Target: ionisation energy of PbSe (single layer) equal to 4.49 eV within 0.03 eV, varying biaxial strain in its plane. Method LAK, code VASP 6.6.1. The input structures are PBEsol-relaxed. Only -2, -1, 0, +1 and +2 % can be run, and nothing in between.

A first run at -1 % yields 4.35 eV. Too low. With a single point the direction is unknown, so a second run at +1 %: 4.61 eV. The last two runs, joined by a straight line, reach the target at roughly +0.1 %. At 0 %, the nearest possible setting, the result is 4.48 eV. The target was 4.49 eV, and this result is within the tolerance, which ends the search.